To find the biaxial strain in the (0001) plane at which the mean nearest-neighbour distance of NaBiS2 (R-3m) comes to 2.8597 Å (within 0.0020 Å), I did a series of r2SCAN+D3(BJ) calculations with GPAW. For the setting itself, the options are limited to -1.6, -0.8, 0, +0.8 and +1.6 %.

First I tried −0.8 % and got 2.8352 Å. With the current value too low, and given that stretching a crystal usually moves its atoms apart, the sensible next step was 0 %. It produced 2.8429 Å.

A linear estimate from the last two runs gives about +1.75 %. Running at +1.6 %, the nearest setting available, gave 2.8586 Å. This lands close enough to the target of 2.8597 Å, and the search ended after three runs.